The question is which of 11 crystals that contain nitrogen has a minimum direct gap of 0.94 eV, within 0.10 eV. I calculate the minimum direct gap with rSCAN in VASP, one candidate at a time. For each candidate, the volume per atom is known from earlier calculations:

```json
[
  {"candidate": "RbTaN2 (R-3m)", "volume per atom (Å³)": 14.6},
  {"candidate": "ScAl2InN4 (P3m1)", "volume per atom (Å³)": 12.6},
  {"candidate": "ScAlInN3 (P3m1)", "volume per atom (Å³)": 10.8},
  {"candidate": "ScGaIn2N4 (Pm)", "volume per atom (Å³)": 14.2},
  {"candidate": "YGa2N3 (P-3m1)", "volume per atom (Å³)": 11.1},
  {"candidate": "ZrSi3Ge2N8 (C2)", "volume per atom (Å³)": 11.0},
  {"candidate": "AlBN2 (P-4m2)", "volume per atom (Å³)": 8.0},
  {"candidate": "P3N5 (Imm2)", "volume per atom (Å³)": 9.3},
  {"candidate": "GaIn3N4 (P-43m)", "volume per atom (Å³)": 14.5},
  {"candidate": "Sn3N4 (Fd-3m)", "volume per atom (Å³)": 13.1},
  {"candidate": "NaTaN2 (R-3m)", "volume per atom (Å³)": 11.8}
]
```

Earlier results for crystals that contain nitrogen show that those with a larger volume per atom mostly have a smaller minimum direct gap. This relation guides the choice among the candidates. The first calculation, for YGa2N3, gives a minimum direct gap of 1.82 eV. Since the result is above the target, I picked a crystal with a larger volume per atom: Sn3N4, at 13.1 Å³. It gives 0.96 eV. That matches the target of 0.94 eV, and the search ends after two runs.